To find a crystal with an elastic constant C44 of 151.12 GPa (tolerance 4.00 GPa) among 12 crystals that contain titanium, we calculated candidates individually with PET-OMat-S in UPET.

Values of the formation energy from earlier calculations are available for all candidates and are collected in the table below.

| candidate | formation energy (eV/atom) |
|---|---|
| TiGeC2 (P6_3mc) | 0.1991 |
| TiWGe (P-62m) | -0.2838 |
| ScTi3N4 (Pm-3m) | -1.8055 |
| Ti2TaAlRu4 (P4/mmm) | -0.7197 |
| HfTiCoSi2 (I-4m2) | -0.5938 |
| TiPt3 (Cu3Au type) | -0.8625 |
| Ti3Mo2C2N3 (R3m) | -0.8812 |
| TiCo (CsCl type) | -0.3957 |
| Zr3Ti2Ge3 (P6_3/mcm) | -0.8067 |
| CaTiGa4 (P6/mmm) | -0.3119 |
| Ti3NbC4 (P-43m) | -0.1686 |
| Ti4V2CN (P-3m1) | -0.5926 |

For crystals that contain titanium, earlier results indicate that the elastic constant C44 is mostly lower where the formation energy is higher. This served as a guide in the search.

The first candidate, CaTiGa4, gives an elastic constant C44 of 50.16 GPa. With the value below the target, we turned to ScTi3N4, whose formation energy is lower at -1.8055 eV/atom, giving 153.70 GPa. Since its value matches the target of 151.12 GPa within the tolerance, this crystal is the one that was looked for.